Among 12 crystals of space group Pm, we look for one with a longitudinal speed of sound of 4.03 km/s, to within 0.07 km/s. Candidates are calculated one after another with PET-OMat-S in UPET 0.3.1.

Known in advance for every candidate: the mean atomic mass.

| candidate | mean atomic mass (u) |
|---|---|
| MnFe4Co3 | 57 |
| Zr2HfMoSi4 | 71 |
| Ti2PdPtGe4 | 86 |
| ZrIrMo2Si4 | 73 |
| ZrHf2NiSi4 | 77 |
| AlIn5SbAs4P | 88 |
| Mg2Zn2Cd4Te5Se3 | 94 |
| Pd3Pt2IrGe3 | 124 |
| PdPt3Si4 | 100 |
| HfNiPd2Si4 | 70 |
| AlGa5SbAs5 | 73 |
| ScAlGa4In2As8 | 74 |

Earlier results for crystals of space group Pm show that those with a higher mean atomic mass mostly have a lower longitudinal speed of sound. This guides the choice of the next candidate.

1. The search begins with MnFe4Co3, which gives 5.75 km/s.
2. Too high, so a higher mean atomic mass is chosen: Mg2Zn2Cd4Te5Se3, at 94 u. Result: 3.47 km/s.
3. A straight line through the last two results puts the target at a mean atomic mass of about 85 u. Of the remaining candidates, Ti2PdPtGe4 comes nearest (86 u). It gives 4.40 km/s.
4. Linear estimate: mean atomic mass about 89 u. Nearest remaining candidate: AlIn5SbAs4P, 88 u. Result: 4.04 km/s.

This crystal meets the target 4.03 km/s within the tolerance, so it is the one sought. The search ends after four runs.